### Selecting from films with (11-20) faces that contain fluorine by ionisation energy

Which of 9 films with (11-20) faces that contain fluorine has an ionisation energy within 0.100 eV of 10.826 eV? Candidates are calculated one by one with HSE06@PBE in GPAW 26.7.0. Geometries come from a prior relaxation with r2SCAN.

The table lists the band gap of each candidate, taken from earlier calculations.

```
candidate       crystal structure    film  band gap (eV)
RbAsF6(11-20)                 R-3  11.4 Å          8.079
NaBiF4(11-20)                R-3m   8.0 Å          5.817
LuF3(11-20)                 P-3m1   7.7 Å          9.203
CsAsF6(11-20)                 R-3  11.1 Å          8.176
KSrCO3F(11-20)              P-6m2  13.1 Å          5.334
CaClF(11-20)             P6_3/mmc   9.8 Å          6.376
KAsF6(11-20)                  R-3   3.7 Å          8.371
AgHF2(11-20)                 R-3m   3.7 Å          4.491
CsSbF6(11-20)                 R-3  11.3 Å          7.850
```

To steer the search, the trend from earlier results for films with (11-20) faces that contain fluorine is used. Where the band gap is larger, the ionisation energy is mostly higher as well.

AgHF2(11-20) is calculated first and gives 8.004 eV.

The value falls short of the target, so the search moves to a larger band gap. CaClF(11-20), at 6.376 eV, gives 7.583 eV.

Against the trend, CaClF(11-20) moves the result away from the target. The search continues, with band gap treated as a guide rather than a rule. Since the value is below the target, a crystal with a larger band gap is chosen next. This is LuF3(11-20) (9.203 eV), which gives 10.794 eV.

This crystal meets the target, which ends the search.